Picking out one of the crystals of three elements by its minimum direct gap

Target: a minimum direct gap of 3.32 eV, within 0.10 eV, among 12 crystals of three elements. Each candidate is calculated separately with r2SCAN in the unnamed plane-wave code. The crystal structures were relaxed with r2SCAN+rVV10 beforehand.

The candidates, with their mean atomic mass, which is known already:

| candidate | mean atomic mass (u) |
|---|---|
| W2Te3Se (P3m1) | 138.2 |
| W3MoO8 (P-6m2) | 64.6 |
| MgSn3O4 (P4mm) | 55.6 |
| ZnSn3O4 (P4mm) | 60.7 |
| ZnMoO4 (C2/c) | 37.6 |
| AlB3N4 (Imm2) | 14.4 |
| W4Te5S3 (Cm) | 122.5 |
| ScInTe3 (Cmc2_1) | 108.5 |
| TiPtS4 (C2/m) | 61.9 |
| GePS3 (Pc) | 40.0 |
| Ga2BrN (P-6m2) | 58.3 |
| AlBN2 (Pmm2) | 16.5 |

Among crystals of three elements, a higher mean atomic mass has mostly gone with a smaller minimum direct gap in earlier results, so the search uses that as a guide.

First candidate: W3MoO8. Its minimum direct gap comes out at 1.37 eV. That's too low, so next is a crystal with a lower mean atomic mass: AlB3N4, at 14.4 u. It gives 3.33 eV. So this crystal is the one, and no further candidates need checking.